Tuning the minimum direct gap of KI (rock salt) by thickness of a film with (001) faces

Calculations with PBE, run in GPAW 26.7.0, were set up to find the thickness of a film with (001) faces at which the minimum direct gap of KI (rock salt) reached 3.90 eV, give or take 0.01 eV. Only a fixed set of settings was available for the simulations: 7.2, 10.8, 14.4 and 18 Å.

A first calculation at 14.4 Å yielded 3.83 eV. The value was below the target, but one run gave no direction, so the next was made at 18 Å, giving 3.81 eV. The change was in the wrong direction, so 7.2 Å was tried next and gave 3.90 eV. That was close enough to 3.90 eV, and the search ended after three runs.